Target volume per atom of Ni2AsBr (P-4m2): scan over strain along [100] under uniaxial stress

The question was at which strain along [100] under uniaxial stress the volume per atom of Ni2AsBr (P-4m2) would come to 17.98 Å³, with a tolerance of 0.02 Å³. Calculations with PBEsol in VASP were used to answer it. The available settings were 0, +1.2, +2.4 and +3.6 %, and no runs were made at other values.

The first run, at 0 %, gave 17.86 Å³. The result was too low, and it is known that stretching a crystal usually gives it more volume. The search therefore moved to +1.2 %, which gave 17.97 Å³. This met the requirement, and no further runs were made.